**Step by step: screening crystals of space group R3m for their effective electron mass**

We want to find, among 15 crystals of space group R3m, a crystal with an effective electron mass of 0.172 mₑ, allowing 0.010 mₑ either way. The effective electron mass is calculated for one candidate after another with RPBE in SIESTA 5.4.2. Before these calculations, the crystal structures had been relaxed with a different method, PBEsol. Before we start, it helps to look at the minimum direct gap of each candidate, which is known from earlier calculations.

```
candidate,minimum direct gap (eV)
Al2Ga5As6P,1.172
SiC,3.007
Mg3AlInO6,2.911
MgZn3CdTe5,1.384
Y2Sc2InN5,1.242
Si9Ge5,0.983
MgZn3CdSe5,1.395
GaInCdO4,0.868
InGaZnO4,1.514
MgAlInO4,2.950
AlGa6As4P3,1.189
AlGa2In2P5,1.135
MgGaInO4,2.404
MgCd3Hg3Te7,0.421
MgCd3Se3S,1.277
```

A useful pattern from earlier results: among crystals of space group R3m, a larger minimum direct gap mostly comes with a larger effective electron mass. We will use this as a guide.

We start with Y2Sc2InN5. The calculation gives 0.342 mₑ.

Too high. The next candidate should have a smaller minimum direct gap, so we take MgCd3Hg3Te7, at 0.421 eV, and get 0.039 mₑ.

If the minimum direct gap and the result were linked by a straight line, the target would sit at about 0.781 eV. We choose GaInCdO4, whose minimum direct gap of 0.868 eV is closest, and get 0.171 mₑ.

This lies within the tolerance, so the search ends with this crystal.